The goal is an in-plane stress of -0.24 GPa for LiBiI4 (Imma), within 0.02 GPa. We look for the biaxial strain in the (001) plane that gives it. The runs use r2SCAN in VASP. Nothing between the listed points is computed. The available settings are -1, -0.5, +0.5 and +1 %.

First try: +1 %. That gives 0.18 GPa. Right now we are too high. From physics, more stretching needs more tensile stress. So the next run should use +0.5 %. That run gives 0.10 GPa.

We moved toward the target but stopped short. The next run is at -0.5 %, further on. That gives -0.11 GPa. The last two runs define a straight line. That line reaches the target around -1.12 %. So we go to -1 %, which gives -0.24 GPa. That result falls inside the tolerance. The search ends here, with four runs in total.